How we set the mean nearest-neighbour distance of Ge3SnTe2S2 (P4/mmm) by changing the pressure

What we set out to find was the pressure that brought the mean nearest-neighbour distance of Ge3SnTe2S2 (P4/mmm) to 2.800 Å within 0.001 Å, using LDA calculations in CP2K 2026.2. Only the settings 0, 0.5, 1, 1.5 and 2 GPa are admissible for the calculations.

The first run, at 0.5 GPa, gave 2.806 Å. Since pressure usually brings the atoms closer together, and our value was too high, we went to 1.5 GPa next. It came out at 2.793 Å.

A straight line through the last two runs reached the target at about 0.96 GPa. The nearest setting available was 1 GPa, and it gave 2.799 Å. This result was close enough to the target of 2.800 Å, and the search ended after three runs.